### Finding the strain along [001] under uniaxial stress at which NbH2 (fluorite) reaches a wanted density

Using UPET 0.3.1 with PET-OMat-S, we search for the strain along [001] under uniaxial stress at which the density of NbH2 (fluorite) equals 6.605 g/cm³, allowing 0.005 g/cm³. Runs can be performed at -2.4, -1.2, 0, +1.2 and +2.4 %, but not at any intermediate setting.

Starting at 0 %, we obtain 6.568 g/cm³.

The result so far is too low. Since stretching a crystal usually lowers its density, we move to −1.2 %, which gives 6.591 g/cm³.

A linear estimate from the last two results points to about −1.9 %, so we run at −2.4 % and obtain 6.617 g/cm³.

The target of 6.605 g/cm³ lies between the results for −2.4 % and −1.2 %, which are neighbouring settings, but neither is within the tolerance. The closest is −2.4 %, with 6.617 g/cm³. A straight line between the two results reaches the target at about −1.8 %.

The runs are gathered in the table that follows, in the order they were performed.

\begin{tabular}{lr}
\hline
strain (\%) & density (g/cm³) \\
\hline
0 & 6.568 \\
-1.2 & 6.591 \\
-2.4 & 6.617 \\
\hline
\end{tabular}